The aim is to find the pressure that brings the mean nearest-neighbour distance of PbTiO3 (P4mm) to 2.0131 Å, within 0.0010 Å. This is done by a sequence of calculations with PBEsol in VASP 6.6.1. The settings open to calculation are restricted to 0, 4, 8 and 12 GPa.

A first calculation is made at 0 GPa, giving 1.9993 Å. A value that is too low was obtained in the first run, which used the end point of the range of settings. The remaining settings all lie on one side of it, and 8 GPa is taken next. It gives 2.0182 Å. If the last two runs are joined by a straight line, the target is reached at about 5.8 GPa. The nearest setting that can be used is 4 GPa, where the value is 2.0129 Å. This value lies within the tolerance of the target, so the search is concluded after three runs.